Which of 13 crystals that contain oxygen has a band gap of 3.3 eV, within 0.2 eV? The band gap is calculated with PBE+SOC in the unnamed code, one candidate at a time.

From earlier calculations, the mean nearest-neighbour distance is already known for each candidate:

```
candidate  structure  mean nearest-neighbour distance (Å)
LuYAl2O6       I-42m                                 1.97
Hf3TiO8        I-42m                                 1.98
Si2GeO6           C2                                 1.64
SnO2        P4_2/mnm                                 2.09
LiNbO2      P6_3/mmc                                 2.14
ZrHf2TiO8       C222                                 2.02
LaAgO2          R-3m                                 2.15
TiSn3O8        I-42m                                 1.97
HfSi2O6           C2                                 1.67
KTi2BiO6       Fm-3m                                 2.13
YbO        rock salt                                 2.40
AlGaO3           R32                                 1.91
Zr3TiO8        I-42m                                 1.99
```

Earlier results for crystals that contain oxygen show that those with a larger mean nearest-neighbour distance mostly have a smaller band gap, and this guides the choice.

1. The first candidate is YbO, with a band gap of 0.0 eV.
2. That is too low, so the next candidate should have a smaller mean nearest-neighbour distance: LuYAl2O6, with 1.97 Å. It gives 3.8 eV.
3. Next, a linear estimate from the last two results gives a mean nearest-neighbour distance of about 2.03 Å, so ZrHf2TiO8 (2.02 Å) is calculated. It gives 3.0 eV.
4. Taking a straight line through the last two points, the target falls at a mean nearest-neighbour distance of about 2.00 Å. Nearest among the rest is Zr3TiO8 at 1.99 Å, giving 3.4 eV.

Here the search ends, since this is the crystal we wanted.